I looked for the biaxial strain in the (0001) plane at which MgZn2CdS4 (P3m1) has a volume per atom of 21.468 Å³, within 0.060 Å³. The runs used r2SCAN in the unnamed plane-wave code. The calculations can only be done at -2, -1, 0, +1 and +2 %, so those are the values to pick from.

I began with a run at 0 %. It came out at 21.740 Å³. We are too high at this point. It is known that stretching a crystal usually gives it more volume. That points to −2 %, which gives 21.182 Å³. A straight line through the two latest results hits the target near −1.0 %. The nearest setting is −1 %, and there the result was 21.462 Å³. This lies within the tolerance of the target. The search took three runs.